# Screening films that contain sulfur for a target electron affinity

The question here is which of 12 films that contain sulfur has an electron affinity of 3.3 eV, to within 0.1 eV. I calculated the electron affinity of the candidates one after another with PBEsol, using Quantum ESPRESSO. Table 1 lists the band gap of each candidate, taken from earlier calculations.

```json
[
  {"candidate": "ZnSiCS(11-20)", "crystal structure": "R3m", "film": "9.9 Å", "band gap (eV)": 1.017},
  {"candidate": "Cd5Te4S(11-20)", "crystal structure": "R3m", "film": "6.8 Å", "band gap (eV)": 1.477},
  {"candidate": "ZnCdHgS3(11-20)", "crystal structure": "P3m1", "film": "6.0 Å", "band gap (eV)": 1.538},
  {"candidate": "Zn3SO2(110)", "crystal structure": "Cmc2_1", "film": "10.2 Å", "band gap (eV)": 1.740},
  {"candidate": "ZnBe3Se2S2(11-20)", "crystal structure": "R3m", "film": "5.4 Å", "band gap (eV)": 1.806},
  {"candidate": "HgS(10-10)", "crystal structure": "wurtzite", "film": "7.2 Å", "band gap (eV)": 0.618},
  {"candidate": "TiS2(110)", "crystal structure": "I-42d", "film": "9.5 Å", "band gap (eV)": 1.183},
  {"candidate": "ZnS(110)", "crystal structure": "zinc blende", "film": "3.8 Å", "band gap (eV)": 2.831},
  {"candidate": "Zn3HgS4(11-20)", "crystal structure": "P3m1", "film": "3.9 Å", "band gap (eV)": 2.498},
  {"candidate": "MgHg2Te2S(100)", "crystal structure": "Imm2", "film": "4.5 Å", "band gap (eV)": 1.020},
  {"candidate": "Zn2SeS(10-10)", "crystal structure": "P6_3mc", "film": "13.4 Å", "band gap (eV)": 1.529},
  {"candidate": "MgZn2S3(11-20)", "crystal structure": "R3m", "film": "5.8 Å", "band gap (eV)": 2.878}
]
```

Among films that contain sulfur, a larger band gap has in earlier calculations mostly gone together with a smaller electron affinity, and I relied on this to choose the next candidate. The search opened with Zn3SO2(110), which yielded 4.7 eV. This is too high, so I turned to a crystal with a larger band gap: MgZn2S3(11-20), whose band gap is 2.878 eV. It gave 3.3 eV. This agrees with 3.3 eV within the tolerance, so no further candidates needed to be examined.